Dependence of the Fermi velocity of PtSe2 (CdI2 type) on pressure

Aim: to find the pressure at which the Fermi velocity of PtSe2 (CdI2 type) reaches 4.859 ×10⁵ m/s, within 0.020 ×10⁵ m/s. Method: PBE calculations in ABINIT. The structures used here come from an earlier relaxation carried out with PBE+D3(BJ). Only the settings 0, 1, 2 and 3 GPa are available for the calculations.

An initial run at 3 GPa returns 4.942 ×10⁵ m/s. The first run used an end setting of the range and its result was too high, so only settings on one side remain. The next is 1 GPa, which gives 4.742 ×10⁵ m/s.

Estimate (straight line through the last two runs): about 2.2 GPa. Next run at 2 GPa, nearest available. Result: 4.857 ×10⁵ m/s. The value is within the tolerance, which ends the search after three runs.